The aim is to find, among 10 crystals of space group Pm, one with an effective electron mass of 1.4 mₑ, to within 0.1 mₑ. The effective electron mass is calculated with PBEsol in Quantum ESPRESSO 7.5, one candidate at a time.

For each candidate, the band gap from earlier calculations is as follows.

| candidate | band gap (eV) |
|---|---|
| Ba2Sc4ZrHfO12 | 3.4 |
| Ca12AsP3N4 | 1.1 |
| Zr2HfSi3N8 | 2.0 |
| Si3CN4 | 0.8 |
| YSc4In3N8 | 1.1 |
| ZnCd3Te2Se2 | 0.3 |
| Ba2C2S2IN2Cl | 3.9 |
| CsRbGe2I6 | 2.0 |
| YSc4InN6 | 0.5 |
| Al4GaIn5As6P4 | 0.6 |

Earlier results suggest that, within crystals of space group Pm, the effective electron mass is mostly larger where the band gap is larger. This informs the next choice.

Candidate one is ZnCd3Te2Se2: 0.1 mₑ. As the value is below the target, Ba2Sc4ZrHfO12 is chosen next for its larger band gap of 3.4 eV. It yields 1.4 mₑ. The search ends with this crystal, which meets the target after two runs.